For GaN (wurtzite), the biaxial strain in the (0001) plane is changed until the minimum direct gap is 3.26 eV, within 0.01 eV. All runs are done with HSE06@PBE in GPAW. Relaxation of the structures was done earlier, with PBEsol. Only the values -3, -2, -1 and 0 % can be sampled in the calculations.

We start at 0 %. The result is 3.20 eV. Run one used the outermost setting, and the value came out too low. The remaining settings are all on one side. The search moved to −1 %. This run gave 3.26 eV. This is within the tolerance of the target. The search ends here.